Here is how I found the strain along [0001] under uniaxial stress at which CdPbSeS (R3m) has a transverse strain of 0.383 %, to within 0.070 %. All runs were done with revTPSS in VASP. Bear in mind that the calculations can be set up at -2, -1, +1 and +2 % and at no other settings.

To begin with I tried +1 %, which gave -0.358 %. The value so far was too low, and since a crystal that is stretched in one direction usually shrinks across it, the next setting had to lie on the side that corrects this. I chose -2 %, which gave 0.727 %. From a linear estimate based on the last two runs, the target should lie near -1.0 %, so I went to the nearest available setting, -1 %, and got 0.359 %. Since this lies within the tolerance, the search was complete after three runs.